**Identifying, among crystals that contain carbon, a crystal of given density**

The aim is to identify, among 11 crystals that contain carbon, a crystal whose density is 4.121 g/cm³ within 0.400 g/cm³. Candidates are calculated sequentially with PBE, using GPAW.

The candidates and their known mean atomic mass are listed below.

| candidate | structure | mean atomic mass (u) |
|---|---|---|
| Zr7NbC4 | R3m | 64.96 |
| Si5Sn2C | P-42m | 48.73 |
| HfTaC2 | P4/nmm | 95.87 |
| Hf3MoC4 | Pm-3m | 84.93 |
| TaW2Mo2C5 | P3m1 | 80.06 |
| ZrHfWC | P-6m2 | 116.39 |
| Ta2NbVC2 | P3m1 | 88.30 |
| Ta8C5 | R-3m | 115.97 |
| Nb2Si2Ge3C | Fmm2 | 58.99 |
| TiSi5C6 | P31m | 21.70 |
| VWC2 | Pmm2 | 64.70 |

Earlier results show that for crystals that contain carbon the density is mostly higher when the mean atomic mass is higher. The choice of candidates follows this trend.

Zr7NbC4 is calculated first. Its density is 6.378 g/cm³. Since the value exceeds the target, the search moves to a lower mean atomic mass and takes Si5Sn2C (48.73 u). Its result is 3.921 g/cm³. With this result the target of 4.121 g/cm³ is met within the tolerance, and the search among the crystals ends here.